# Finding the pressure that gives H4C9N2O (C2/m) the effective hole mass we want

We run the unnamed code with r2SCAN on H4C9N2O (C2/m) and change the pressure until the effective hole mass lands on 1.85 mₑ, within 0.02 mₑ. We don't relax the structures in these runs. That step uses r2SCAN+D3(BJ), a different method, and happens first. We can only run calculations at 0, 1, 2 and 4 GPa, so those are the settings we have to work with.

At 0 GPa, our first calculation gives 1.93 mₑ. Starting at an end of the range, we get a value that is too high. That leaves one direction to search in. 1 GPa comes next and gives 1.81 mₑ. The target of 1.85 mₑ falls between the results for 0 GPa and 1 GPa, two neighbouring settings, but neither result lands within the tolerance. The closer one is 1 GPa, at 1.81 mₑ. If we draw a straight line between the two results, it reaches 1.85 mₑ at about 0.7 GPa.